Strain along [11-20] under uniaxial stress as a control on the uniaxial stress of ZrMoS4 (P-6m2)

The study seeks the strain along [11-20] under uniaxial stress at which ZrMoS4 (P-6m2) has a uniaxial stress of -0.998 GPa, within 0.200 GPa. We run PBE+D3(BJ) in VASP 6.6.1 to find it. Runs are available at -1.5, -0.75, +0.75 and +1.5 % and at no other setting.

We start at +1.5 % and obtain 1.929 GPa.

With the value too high, the study turns to the side that the physics favours, because more stretching needs more tensile stress. It runs +0.75 % and obtains 0.961 GPa.

The linear estimate from the last two runs points to about -0.77 %, so we run at -0.75 %, the closest available setting. It yields -0.952 GPa.

This is within the tolerance, so the search ends.